Search among crystals that contain sodium for a set density

Using UPET 0.3.1 with PET-MAD-S 1.6, candidates among 10 crystals that contain sodium are calculated one by one until one has a density of 3.1 g/cm³, within 0.2 g/cm³. Already available for all candidates is the mean atomic mass:

\begin{tabular}{lr}
\hline
candidate & mean atomic mass (u) \\
\hline
NaCl (rock salt) & 29 \\
NaLi2TiCuSe4 (P-42m) & 52 \\
NaInH4 (R-3m) & 24 \\
NaLuRhSb (F-43m) & 106 \\
NaSnBr2F (P4/mmm) & 64 \\
Na2Tl2PBr (P4mm) & 94 \\
NaLaW2O8 (I-4) & 55 \\
Na4H3F (Pm-3m) & 14 \\
NaBiSeS (R3m) & 86 \\
NaPN2 (I-42d) & 20 \\
\hline
\end{tabular}

Earlier results for crystals that contain sodium show that those with a higher mean atomic mass mostly have a higher density. This guides the choice.

1. For NaLaW2O8, taken first, the density is 6.6 g/cm³.
2. To bring the value down, Na4H3F is chosen (mean atomic mass 14 u, lower). Result: 1.8 g/cm³.
3. On a linear estimate, the required mean atomic mass is about 25 u. The nearest remaining crystal, NaInH4 with 24 u, gives 3.5 g/cm³.
4. Linear estimate: target at a mean atomic mass near 22 u. Of the remaining candidates, NaPN2 at 20 u comes closest. Result: 3.2 g/cm³.

Close enough to 3.1 g/cm³, so this crystal is the answer. Stopped after four runs.